For ZnGeN2 (Pna2_1), the thickness of a film with (100) faces is sought that brings the band gap to 1.025 eV, within 0.010 eV, using PBEsol calculations in VASP. The accessible settings are limited to 5.4, 8.2, 10.9 and 13.6 Å.

A first calculation at 10.9 Å returns 1.047 eV. The value lies above the target. With one point the direction is unknown, so a second run follows at 5.4 Å, giving 1.500 eV.

Wrong direction. The run at 13.6 Å, on the other side, gives 1.020 eV. The result lies close enough to 1.025 eV, within the tolerance, and the search is complete.